The biaxial strain in the (0001) plane that gives HfS2 (CdI2 type) a chosen mean nearest-neighbour distance

The target is a mean nearest-neighbour distance of 2.532 Å for HfS2 (CdI2 type), within 0.001 Å. The setting to vary is biaxial strain in the (0001) plane. Each run uses MACE-MPA-0+D3(BJ) in MACE 0.3.16. The settings at which a calculation may be performed are restricted to -1.5, -1, -0.5 and 0 %.

A first calculation at 0 % gives 2.536 Å. So far the result was too high. It is known that stretching a crystal usually moves its atoms apart. That pointed to -0.5 % as the next setting. The run gave 2.532 Å. The value is close enough to the target. No further runs are needed.